One of 9 crystals with the rock-salt structure is wanted with a density of 1.764 g/cm³, within 0.200 g/cm³. Candidates are calculated one at a time with PBE, using VASP.

What is known beforehand is the mean atomic mass of each crystal, listed in the table below.

```
candidate  mean atomic mass (u)
MoP                       63.46
TlCl                     119.91
AlCo                      42.96
BeS                       20.54
LaBi                     173.94
TaPb                     194.07
BeTe                      68.31
AlCl                      31.22
BeSe                      43.99
```

Among crystals with the rock-salt structure, the mean atomic mass and the density tend to rise together in earlier results, so a higher mean atomic mass points to a higher density. This helps decide where to look.

To start with, BeTe is calculated and gives 5.847 g/cm³.

Being too high, the result points towards a lower mean atomic mass, so AlCl is tried next. Its mean atomic mass is 31.22 u, and it yields 1.836 g/cm³.

With that, the target of 1.764 g/cm³ is met within the tolerance, and the search has found its crystal after two runs.